Using SIESTA with PBE, we determine the biaxial strain in the (0001) plane at which the in-plane stress of V2AlC (P6_3/mmc) comes to 6.85 GPa, allowing a tolerance of 0.70 GPa. Runs are limited to -2, -1, +1 and +2 %, and no intermediate settings are available.

The first run, at +1 %, gives 3.44 GPa. Physically, more stretching needs more tensile stress. As the value so far is too low, the next run was made with +2 %, which yields 6.52 GPa. The result is within the tolerance of the target value, so no further runs are needed.